Selecting one of the crystals of space group P2/m that contain silicon by its mean nearest-neighbour distance

Among 10 crystals of space group P2/m that contain silicon, we look for a mean nearest-neighbour distance of 2.3517 Å. A deviation of up to 0.0200 Å is accepted. Candidates are calculated one by one with PBE, using the unnamed code.

The table below gives the mean atomic mass of all candidates. These values are known beforehand.

| candidate | mean atomic mass (u) |
|---|---|
| ZrSi3O8 | 25 |
| Ti2SiGe | 49 |
| HfSi3O8 | 33 |
| SiGe3O8 | 31 |
| SiSn3O8 | 43 |
| CoNiIrRuSi8 | 53 |
| TiNi2WSi4 | 58 |
| TiSi3O8 | 22 |
| TiNbNi2Si4 | 46 |
| TiNi2MoSi4 | 47 |

We use a trend from earlier results. In crystals of space group P2/m that contain silicon, the mean nearest-neighbour distance is mostly larger when the mean atomic mass is higher.

1. First candidate: TiNi2WSi4. Result: 2.4148 Å.
2. The result is above the target. Next: a crystal with a lower mean atomic mass, namely CoNiIrRuSi8 (53 u). Result: 2.3533 Å.

So the search ends with this crystal, close enough to 2.3517 Å.